The question is which biaxial strain in the (0001) plane brings the mean nearest-neighbour distance of Si7SnC8 (P3m1) to 1.946 Å, within 0.002 Å. Each run uses GFN1-xTB in tblite. Runs can be made at -2.4, -1.2, 0, +1.2 and +2.4 % and at no other settings.

At −2.4 %, the result is 1.913 Å. The value so far is too low. Since stretching a crystal usually moves its atoms apart, the next run uses 0 %, which gives 1.936 Å. On a straight line through the last two points, the target lies at about +1.0 %. A run at the nearest setting, +1.2 %, gives 1.943 Å. The last step went the right way but not far enough. At +2.4 %, further on, the result is 1.947 Å. This is within tolerance of the target, 1.946 Å, and the search ends after four runs.